**Finding the biaxial strain in the (0001) plane that gives Ge3N4 (P31c) a target mean nearest-neighbour distance**

At what biaxial strain in the (0001) plane does Ge3N4 (P31c) reach a mean nearest-neighbour distance of 1.824 Å, to within 0.001 Å? To find out, we run PET-OMAD-S calculations in UPET 0.3.1 at several settings. Only the following settings are available for runs: -2.4, -1.6, -0.8 and 0 %.

To begin, we calculate at 0 %. The result is 1.834 Å.

Running -0.8 % next gives 1.829 Å. This setting was chosen because the value was too high and stretching a crystal usually moves its atoms apart.

Going by a straight line through the two latest results, the target should be at roughly -1.60 %. So we take -1.6 %, the nearest available, and obtain 1.823 Å.

Since the value is within the tolerance, the workflow stops at this point.